Among 8 crystals that contain palladium, the aim is one with a longitudinal speed of sound of 4.947 km/s, give or take 0.050 km/s. The longitudinal speed of sound is calculated with PET-OMat-S in UPET for one candidate after another.

For every candidate, the mean atomic mass is known in advance, as follows.

| candidate | mean atomic mass (u) |
|---|---|
| ZrHfAl2Pd2 (P-62m) | 89 |
| FePdPt2 (Pmmm) | 138 |
| MnFe2PdPt2 (P4/mmm) | 111 |
| Ni2PdPt2 (Cm) | 123 |
| NiPdGe (P3m1) | 79 |
| InCuAgPd (P3m1) | 98 |
| Ni5Pd3Si2Ge6 (Pm) | 69 |
| Pd2PtIrSi4 (Pm) | 89 |

A useful pattern holds for crystals that contain palladium in earlier results: a higher mean atomic mass mostly comes with a lower longitudinal speed of sound.

A calculation for InCuAgPd opens the search and yields 3.608 km/s. Since the value is below the target, Ni5Pd3Si2Ge6 follows, its mean atomic mass of 69 u being lower. It returns 4.944 km/s. That matches the target of 4.947 km/s, so this crystal is the one sought.